For NbGa3 (I4/mmm), the in-plane stress depends on the biaxial strain in the (001) plane. Runs with LDA in GPAW are used to find where it equals −4.612 GPa, within 0.600 GPa. Only the settings -1.5, -0.75, +0.75 and +1.5 % can be computed.

We begin at −0.75 %. The result is −2.868 GPa.

At this stage the value is too high. Because more stretching needs more tensile stress, the search moves to −1.5 %. The result is −6.012 GPa. Between the neighbouring settings −1.5 % and −0.75 %, the result passes the target of −4.612 GPa. Neither setting comes within the tolerance. The closest value belongs to −1.5 % and is −6.012 GPa. An estimate by straight-line interpolation gives about −1.17 % for the target.